Locating a required band gap among crystals of space group I-4

The question is which of 12 crystals of space group I-4 has a band gap of 2.52 eV, within 0.08 eV. The band gap is calculated for one candidate at a time with HSE06 in VASP. The geometries were not optimized with the present method. They had been relaxed with r2SCAN in advance. The mean atomic mass is already known for each candidate and is listed in the following table.

```
candidate    mean atomic mass (u)
ScAlIn2N4                      45
ZnAg2GeTe4                    108
Zr2TiGeO8                      36
InAg2BSe4                      82
TiZnCuAgS4                     52
CdAg2SnSe4                     95
ZnCdSnPbAs4                   100
InAgAuBSe4                     93
AlIn2BN4                       40
ScTlAg2S4                      74
InCu2BS4                       48
MgCu2SnS4                      50
```

The choice of the next candidate is guided by earlier results for crystals of space group I-4, in which a higher mean atomic mass is mostly accompanied by a smaller band gap. For MgCu2SnS4, the first candidate, the result is 1.54 eV. As the value is too low, a candidate with a lower mean atomic mass is selected, namely Zr2TiGeO8, with 36 u. Its result is 4.91 eV. A linear estimate through the last two points indicates a mean atomic mass of about 46 u for the target. The remaining candidate nearest to this is ScAlIn2N4, at 45 u, which gives 2.78 eV. The straight line defined by the two most recent results reaches the target at a mean atomic mass near 46 u. Accordingly, InCu2BS4 is calculated next, its mean atomic mass of 48 u being the closest among those left. The result is 2.48 eV. The result matches the target of 2.52 eV within the tolerance, so this crystal is the one sought, found after four runs.